Which of 9 crystals of space group P-3m1 that contain oxygen has a volume per atom of 26.7 Å³, within 0.6 Å³? Candidates are calculated one by one with PBE in the unnamed code.

Mean atomic mass is already known for all candidates:

```
candidate  mean atomic mass (u)
K2Nb2O                     56.0
Ti3Pb2O2                   84.3
In3O2                      75.3
Ba2Hf2O                   129.5
ZnIn2O6                    43.4
V2GeO2                     41.3
Al3WO2                     49.5
SrAl2O2                    34.7
B2O                        12.5
```

Earlier results on crystals of space group P-3m1 that contain oxygen show a trend: where mean atomic mass is higher, volume per atom is mostly larger. Candidates are chosen with this in mind. First candidate: ZnIn2O6. Volume per atom: 11.5 Å³. This lies below the target. A crystal with a higher mean atomic mass is tried next: Ba2Hf2O, at 129.5 u. The result is 26.9 Å³. This crystal is the one the search was looking for.